### Finding the share of Sb replaced by Bi that gives Ca4Sb2O (I4/mmm) a chosen band gap

The aim is to find the share of Sb replaced by Bi at which Ca4Sb2O (I4/mmm) has a band gap of 1.108 eV, to within 0.006 eV. Each trial setting is calculated with rSCAN using VASP. The structures were not relaxed with the method used for these calculations. They come from an earlier relaxation with r2SCAN. Runs are available at 0, 25, 50, 75 and 100 % and at no other settings.

A first calculation at 0 % returns 1.225 eV. With the first run at a limit of the range and its value too high, the remaining choices all lie on one side. The run at 25 % yields 1.201 eV.

The change was in the right direction but too small. Going further, to 75 %, gives 1.149 eV. The last step went the right way but not far enough, so the next run is at 100 %, further on. It gives 1.111 eV. This is within the tolerance, so the search is complete.